The task is to find the pressure that gives ZnTe (wurtzite) a minimum direct gap of 1.877 eV. The result may differ from the target by 0.020 eV. Each run uses LDA in SIESTA. Calculations are available only at 0, 1.5, 3 and 4.5 GPa.

The search starts at 0 GPa. The result is 1.560 eV.

The first run was made at a setting at one end of the range, and its value was too low, so only settings on one side remain. The next run therefore uses 1.5 GPa, which gives 1.681 eV.

A straight line through the two latest runs suggests about 3.9 GPa. The run is made at 4.5 GPa, the closest available setting. It gives 1.875 eV.

The result falls inside the tolerance. The search is complete.